## Finding a crystal with a chosen density of states near the Fermi level among crystals that contain manganese

Using r2SCAN in the unnamed code, we work through 11 crystals that contain manganese, one at a time, in search of a density of states near the Fermi level of 0.575 states/eV per atom within 0.030 states/eV per atom. The crystal structures come from an earlier relaxation with PBE.

Each candidate comes with a known mean atomic mass, collected in the table below.

| candidate | mean atomic mass (u) |
|---|---|
| MnAl2Ag (P4/mmm) | 54 |
| MnCoRu2 (Imm2) | 79 |
| MnNiP (P-62m) | 48 |
| Mn2AlAs (P2_1) | 53 |
| MnFeNi (I4mm) | 56 |
| MnSi2 (I4/mcm) | 37 |
| MnFe7N2 (P4/mmm) | 47 |
| MnAl2Ni (P4/mmm) | 42 |
| MnGaInO4 (R3m) | 43 |
| ScMnO3 (R-3c) | 30 |
| Mn2GaTlCo4 (R-3m) | 77 |

Among crystals that contain manganese, a higher mean atomic mass mostly goes with a higher density of states near the Fermi level, according to earlier results. The search uses this to pick the next candidate.

1. Our first calculation, for MnSi2, gives a density of states near the Fermi level of 0.524 states/eV per atom.
2. We continue with MnAl2Ni, whose mean atomic mass is higher at 42 u, because the last result is too low. This yields 0.476 states/eV per atom.
3. The result for MnAl2Ni goes against the rule of thumb and away from the target, showing that the mean atomic mass does not settle the question alone. We continue with MnNiP, whose mean atomic mass is higher at 48 u, because the last result is too low. This yields 0.587 states/eV per atom.

This crystal meets the target of 0.575 states/eV per atom, and the search stops.